**Matching a target band gap of MgC2 (I4/mmm) through adjustment of the thickness of a film with (001) faces**

The aim is to determine the thickness of a film with (001) faces at which the band gap of MgC2 (I4/mmm) reaches 2.489 eV to within 0.050 eV. The question is addressed through calculations with PBEsol in GPAW 26.7.0. Structural relaxation had been carried out beforehand with PBE, and the resulting structures were used without further change. Runs were possible at 5.6, 8.4, 11.3 and 14.1 Å only, and the discussion below is confined to these settings.

A first run is made at 5.6 Å, yielding 3.281 eV. The value obtained at the extreme setting used first is too high. This leaves only the settings on one side to be examined, beginning with 11.3 Å, for which the calculation gives 2.469 eV. The deviation from the target is within the tolerance. The search is accordingly complete after two runs.